Searching films with (110) faces for a given electron affinity

I have 12 films with (110) faces to choose from and want one with an electron affinity of 0.9 eV, within 0.1 eV. The electron affinity is calculated with MS2 in GPAW, candidate by candidate. For the structures themselves I relied on a prior relaxation with PBEsol. From earlier calculations I already know the band gap of each candidate:

| candidate | crystal structure | film | band gap (eV) |
|---|---|---|---|
| CsCl(110) | rock salt | 12.2 Å | 4.812 |
| GaP(110) | zinc blende | 3.8 Å | 2.093 |
| Ga5In2N7(110) | – | 11 Å, In at the surface | 0.349 |
| GaN(110) | zinc blende | 7.9 Å | 1.734 |
| GaAs(110) | zinc blende | 22.0 Å | 0.990 |
| Ga2SbAs(110) | – | 8 Å, Sb at the surface | 0.549 |
| GaIn2N3(110) | – | 11 Å, Ga at the surface | 0.474 |
| Ga2AsP(110) | – | 8 Å, P at the surface | 1.294 |
| ZnSe(110) | zinc blende | 17.9 Å | 1.986 |
| ZnCdTe2(110) | I-42d | 11.1 Å | 1.742 |
| Cs2SiF6(110) | Fm-3m | 12.5 Å | 7.065 |
| GeS2(110) | I-42d | 9.8 Å | 2.361 |

For films with (110) faces, earlier results suggest that the electron affinity is mostly smaller where the band gap is larger. I let this guide the search. For Ga5In2N7(110), the first crystal I calculate, the result is 4.4 eV. That is too high, so I turn to a crystal with a larger band gap: CsCl(110), whose band gap is 4.812 eV. It gives 0.9 eV. This crystal meets the requirement, so no further candidates need to be checked.